# Target maximum zone-centre phonon frequency without LO shift within a group of crystals that contain magnesium

Target: a maximum zone-centre phonon frequency without LO shift of 408.4 cm⁻¹, within 9.0 cm⁻¹. Candidates: 10 crystals that contain magnesium. Each is calculated in turn with r2SCAN+D4 in the unnamed code.

Volume per atom for each candidate, from earlier calculations:

| candidate | volume per atom (Å³) |
|---|---|
| MgSiO3 (Cmcm) | 8.06 |
| Mg2InAgS4 (I-42m) | 23.34 |
| Mg3Zn2CdSe6 (P31m) | 25.18 |
| SrMg2O3 (Immm) | 12.12 |
| Mg3Zn2CdSe3S3 (P31m) | 23.44 |
| MgSe (P6_3mc) | 26.04 |
| LiMg2InS4 (I-42m) | 22.52 |
| RbMgF3 (cubic perovskite) | 13.31 |
| MgSe (R3m) | 26.04 |
| MgZnCd2S4 (Pm) | 22.95 |

For crystals that contain magnesium, earlier results indicate that the maximum zone-centre phonon frequency without LO shift is mostly lower where the volume per atom is larger. The search uses this to decide which candidate to try. First candidate: MgSiO3, with 834.7 cm⁻¹. The result is above the target. Mg3Zn2CdSe6 has a larger volume per atom (25.18 Å³) and is tried next. It gives 297.1 cm⁻¹. The last two results, joined by a straight line, point to a volume per atom of about 21.64 Å³. LiMg2InS4, at 22.52 Å³, is the closest left. It gives 375.9 cm⁻¹. This is too low. The next candidate is RbMgF3, whose volume per atom is smaller, at 13.31 Å³. It gives 410.5 cm⁻¹. That matches 408.4 cm⁻¹. Search done after four runs.